**The minimum direct gap of sheets that contain tin: locating a chosen value**

Among 12 sheets that contain tin, the aim is to find one with a minimum direct gap of 0.5 eV, within 0.1 eV, by calculating the minimum direct gap with vdW-DF-cx in SIESTA for one candidate after another. Values of the mean nearest-neighbour distance for all candidates are available from earlier calculations and appear below.

```
candidate           form  mean nearest-neighbour distance (Å)
HfSnS4      single layer                               2.5618
CaSn3O4     single layer                               2.2043
ZrSn2S6     single layer                               2.5847
Sn3PbO4     single layer                               2.2407
PtSnSe3S        2 layers                               2.5220
PtSnS4          2 layers                               2.4440
SnO             3 layers                               2.2639
SnI2        single layer                               3.1961
GeSnSe4     single layer                               2.6446
SnBiSbTe4       2 layers                               3.0998
GeSn3O4     single layer                               2.1541
GeSnSb4Te8  single layer                               3.0268
```

The choice is guided by earlier results for sheets that contain tin: in these, a larger mean nearest-neighbour distance mostly comes with a smaller minimum direct gap.

The first candidate is GeSn3O4, and its minimum direct gap comes out as 2.7 eV.

That is too high, so a crystal with a larger mean nearest-neighbour distance comes next: SnBiSbTe4, whose mean nearest-neighbour distance is 3.0998 Å. It gives 0.5 eV.

The crystal thus meets the target within the tolerance, and the search ended.